### Selection of a crystal by electron affinity from films that contain tellurium

Calculations with HSE06@PBE in GPAW are made for one candidate at a time, to find which of 11 films that contain tellurium has an electron affinity of 2.21 eV within 0.06 eV. Structures relaxed previously with r2SCAN were used for these calculations. The band gap of each candidate is known from earlier calculations and is listed below.

| candidate | crystal structure | film | band gap (eV) |
|---|---|---|---|
| RbInTe2(101) | I4/mcm | 11.3 Å | 2.099 |
| MgCd2Te2Se(11-20) | P3m1 | 6.7 Å | 2.509 |
| BaTeO3(001) | P2_1/m | 13.5 Å | 3.882 |
| ZnCdHgTe3(100) | Imm2 | 4.5 Å | 2.325 |
| Cd6TeS5(100) | C2 | 6.3 Å | 2.291 |
| SrCaTe2(110) | P4/mmm | 9.7 Å | 2.737 |
| ZnBeHgTe3(010) | Cm | 6.4 Å | 2.298 |
| GaTlTe2(100) | I4/mcm | 8.4 Å | 1.331 |
| SrTe(001) | – | 13 Å, Sr at the surface | 2.680 |
| Rb2TeCl6(111) | Fm-3m | 18.3 Å | 3.394 |
| Zn4TeSe2S(100) | I-42m | 5.7 Å | 3.070 |

Earlier results for films that contain tellurium show that a larger band gap mostly goes with a smaller electron affinity. This is used to guide the choice.

An electron affinity of 3.34 eV is obtained for the first candidate, Zn4TeSe2S(100). Since the target has been exceeded, BaTeO3(001) is chosen for its larger band gap of 3.882 eV, and it gives 2.18 eV. The target is met by this crystal, so no further candidates are examined.